# Tuning the change in volume per atom of Y2CuO4 (I4/mmm) by pressure

Task: find the pressure at which the change in volume per atom of Y2CuO4 (I4/mmm) reaches -3.493 %, within 0.200 %. Calculations with PBEsol in VASP answer this. Runs are possible only at 2, 4, 6 and 8 GPa.

Starting at 8 GPa yields -4.553 %. Run one took an extreme setting and fell short. Settings on one side are all that is left. Trying 4 GPa gives -2.417 %. A straight line through the last two runs reaches the target near 6.0 GPa. The nearest available setting is 6 GPa, which gives -3.517 %. Here the search ends, since the result is within the tolerance.